### Dependence of the minimum direct gap of Si3Ge (Pmm2) on the pressure

Calculations with PBE, performed in CP2K, are used to find the pressure at which Si3Ge (Pmm2) has a minimum direct gap of 0.568 eV, allowing a deviation of 0.004 eV. Structural relaxation was done separately, with PBEsol, before the properties were calculated. Calculations are available only at the settings 0, 1, 2, 3 and 4 GPa.

The first run, at 0 GPa, gives 0.632 eV. First run: extreme setting, value too high. Only the settings on one side remain, so 1 GPa comes next. Result: 0.610 eV.

From the last two runs, a linear estimate puts the target at roughly 2.9 GPa. At 3 GPa, the nearest setting available, the result is 0.568 eV. This meets the target of 0.568 eV within the tolerance, and the search concludes after three runs.

All of the runs described so far are collected in the following table in the order in which they were made.

```
pressure (GPa)  minimum direct gap (eV)
0                                 0.632
1                                 0.610
3                                 0.568
```